## Screening of crystals that contain nickel by net spin moment per atom

Which of 9 crystals that contain nickel has a net spin moment per atom of 1.365 μB, within 0.050 μB? Candidates were calculated one at a time with vdW-DF-C09 in SIESTA. The structures used here came from an earlier relaxation with PBEsol.

Values of the density of states near the Fermi level from earlier calculations are given below for all candidates.

```
candidate	structure	DOS within 0.2 eV of the Fermi level (states/eV per atom)
NiAu	C2/m	1.22
FeCoNi2	Pmm2	0.74
Fe7Ni	Cmmm	1.00
CoNi2Cu2	I4/mmm	1.33
MnFeNi6	P4/mmm	0.78
MnCoNi6	P4/mmm	1.21
FeCoNi2	F-43m	1.12
Ni2Cu2Ru	I4/mmm	1.33
NiCu	C2/m	1.10
```

The choice was guided by earlier results for crystals that contain nickel, in which a higher density of states near the Fermi level mostly went with a smaller net spin moment per atom. The first candidate was Ni2Cu2Ru, with a net spin moment per atom of 0.220 μB. Being too low, the result pointed to a lower density of states near the Fermi level. Fe7Ni (1.00 states/eV per atom) was calculated next and gave 1.978 μB. Drawing a straight line through the last two results gave a density of states near the Fermi level of about 1.12 states/eV per atom. FeCoNi2 (F-43m), at 1.12 states/eV per atom, was closest among those left and gave 1.364 μB. That result was within the tolerance, and the search among the crystals ended with this one.